We want to know at which biaxial strain in the (100) plane the minimum direct gap of Mg2AlCuSe4 (I-42m) comes to 1.977 eV, allowing 0.009 eV either way. r2SCAN calculations in the unnamed code will tell us. In this exercise, calculations are limited to -3, -1.5, 0, +1.5 and +3 %.

We start at 0 % and get 1.937 eV.
Too low so far. Since one run says nothing about the direction, we add a run at −1.5 %. It gives 1.977 eV.
The result is within the tolerance, and the search is finished after two runs.